The goal is a defect formation energy of -1.6 eV, within 0.2 eV, among 11 oxygen interstitials in crystals that contain germanium. Each candidate is calculated in turn, using PBEsol in GPAW 26.7.0.

Below, each candidate is listed with its maximum shift of a host atom from earlier calculations.

| candidate | crystal structure | defect | max. shift of a host atom (Å) |
|---|---|---|---|
| SiGe7 | Cmm2 | O interstitial, cell of 33 atoms | 0.52 |
| SiGeO4 | P2_1 | O interstitial, cell of 25 atoms | 0.69 |
| Ge2PbC3 | P3m1 | O interstitial, cell of 25 atoms | 0.40 |
| Si3GeO8 | Pmmm | O interstitial, cell of 37 atoms | 0.70 |
| ZnGeN2 | R3m | O interstitial, −0.8% biaxial strain in the (0001) plane, cell of 29 atoms | 0.57 |
| Ge2N2O | Cmc2_1 | O interstitial, cell of 31 atoms | 0.54 |
| Si3Ge5 | P3m1 | O interstitial, cell of 49 atoms | 0.59 |
| Si2Ge3C | P3m1 | O interstitial, cell of 25 atoms | 0.42 |
| Si3Ge3N8 | Imm2 | O interstitial, cell of 29 atoms | 0.50 |
| SiGe3 | P3m1 | O interstitial, cell of 33 atoms | 0.43 |
| Si2Ge5 | C2/m | O interstitial, cell of 29 atoms | 0.44 |

Guiding the search is a trend seen earlier in oxygen interstitials in crystals that contain germanium, whose members with a larger maximum shift of a host atom mostly show a higher defect formation energy.

The first candidate is the O interstitial in Si2Ge3C, with a defect formation energy of -3.4 eV.

The value lies below the target. Next is the O interstitial in Si3Ge3N8, whose maximum shift of a host atom of 0.50 Å is larger, and it gives 1.7 eV.

A linear estimate based on the last two results gives a maximum shift of a host atom of about 0.45 Å. Of the remaining crystals, the O interstitial in Si2Ge5 is closest at 0.44 Å, and its result is -2.1 eV.

Of all the crystals tried in three runs, the O interstitial in Si2Ge5 came closest, at -2.1 eV. The results and the rule guiding the search point to a maximum shift of a host atom between 0.44 Å and 0.50 Å for the wanted crystal, yet no untried candidate lies in that window, so the search stops without a match.